## Finding a crystal with a given band gap among crystals that contain oxygen

Among 9 crystals that contain oxygen, I searched for one whose band gap is 0.6 eV to within 0.1 eV. Each candidate was calculated separately with HSE06+D3(BJ) in VASP. The geometries come from a prior relaxation with PBE. For every candidate, the mean atomic mass was known beforehand. It is listed below.

| candidate | structure | mean atomic mass (u) |
|---|---|---|
| La2TeSO2 | Aem2 | 78.2 |
| ZnCdSi2O6 | R3 | 33.0 |
| MgZn3O4 | Cm | 35.6 |
| MgSnO2 | Imma | 43.8 |
| SiO2 | Fd-3m | 20.0 |
| ZnCdGe2O6 | R3 | 41.9 |
| Cu2O | Pn-3m | 47.7 |
| AlGa2InO6 | R3 | 37.7 |
| CsLi3O2 | P-3m1 | 31.0 |

For crystals that contain oxygen, earlier results show that a higher mean atomic mass mostly goes with a smaller band gap, and I choose the next candidate on that basis.

I began with ZnCdSi2O6, whose band gap I calculated as 4.5 eV.

Since the value exceeds the target, I took La2TeSO2, whose mean atomic mass is higher at 78.2 u. The result was 0.6 eV.

This is the crystal the search was meant to find, and no further candidates need checking.